Using r2SCAN in VASP 6.6.1, we look for a crystal with an ionisation energy of 4.85 eV, within 0.20 eV, among 10 films with (11-20) faces that contain fluorine. The candidates are calculated one by one.

For each candidate, the band gap is known from earlier calculations, as shown in the table.

| candidate | crystal structure | film | band gap (eV) |
|---|---|---|---|
| NaBiF4(11-20) | R-3m | 4.0 Å | 4.998 |
| CaClF(11-20) | P6_3/mmc | 3.9 Å | 6.176 |
| PbClF(11-20) | P6_3/mmc | 6.4 Å | 3.771 |
| RbSbF6(11-20) | R-3 | 15.5 Å | 6.090 |
| AgHF2(11-20) | R-3m | 5.5 Å | 2.469 |
| LaSeF(11-20) | P6_3/mmc | 6.3 Å | 2.272 |
| RbSrCO3F(11-20) | P-6m2 | 13.2 Å | 4.297 |
| CsAsF6(11-20) | R-3 | 3.7 Å | 6.767 |
| RbAsF6(11-20) | R-3 | 3.8 Å | 6.747 |
| KSrCO3F(11-20) | P-6m2 | 10.5 Å | 4.300 |

Earlier results tell us something useful here: among films with (11-20) faces that contain fluorine, the ionisation energy is mostly higher when the band gap is larger. The choice of candidates follows this trend. First we calculate PbClF(11-20) and obtain 6.46 eV. That is too high, so the next candidate should have a smaller band gap: AgHF2(11-20), with 2.469 eV. It gives 6.03 eV. We need a lower result, which points to a smaller band gap. LaSeF(11-20), with 2.272 eV, gives 4.82 eV. We are within the tolerance now, so the search stops here with this crystal after three runs.